Identifying a candidate with the required volume per atom among crystals of four elements

Among 11 crystals of four elements, one is sought whose volume per atom equals 17.89 Å³ to within 0.70 Å³. Calculations with PET-OMat-S in UPET are made for a single candidate at a time. The mean atomic mass is already known for every candidate and is listed below.

| candidate | structure | mean atomic mass (u) |
|---|---|---|
| Ba2NbAlO6 | Pmm2 | 49 |
| ZrCr4Mo3N8 | Cm | 44 |
| ScAlIn2N4 | Pmm2 | 45 |
| Fe5Co2NiPt2 | P4/mmm | 85 |
| ZrInFeCo | F-43m | 80 |
| Al3Ga3Sb4As2 | Pc | 77 |
| MgZn3Cd3Se7 | R3m | 79 |
| MnAlBi2O6 | R3 | 60 |
| GaIn3AsN3 | P3m1 | 66 |
| CuAuBiSb | P3m1 | 148 |
| Zr2NbMoB8 | Pmmm | 38 |

For crystals of four elements, previous results indicate that the volume per atom is mostly larger where the mean atomic mass is higher, and the search makes use of this.

First to be calculated is Ba2NbAlO6, with a volume per atom of 13.33 Å³. The result lies below the target. The next choice, GaIn3AsN3, has a higher mean atomic mass of 66 u and gives 17.68 Å³. This meets the target of 17.89 Å³ to within tolerance, and the search among the crystals ends.